# Search over pressure for a wanted net spin moment per atom in Co2Ir (CdI2 type)

Runs with PBEsol in GPAW 26.7.0 are to find the pressure at which the net spin moment per atom of Co2Ir (CdI2 type) is 1.070 μB, within 0.006 μB. The settings are limited to 0, 5, 10 and 20 GPa.

Start at 20 GPa, giving 0.984 μB.

With the first run at an end of the range and its value too low, only one direction is left. Running 10 GPa gives 1.053 μB.

Not yet there, so further on to 5 GPa: 1.084 μB.

The search ends with no setting in tolerance. The results for the neighbouring settings 5 GPa and 10 GPa bracket the target of 1.070 μB. 5 GPa comes closest, at 1.084 μB. Interpolating linearly between them gives about 7.3 GPa.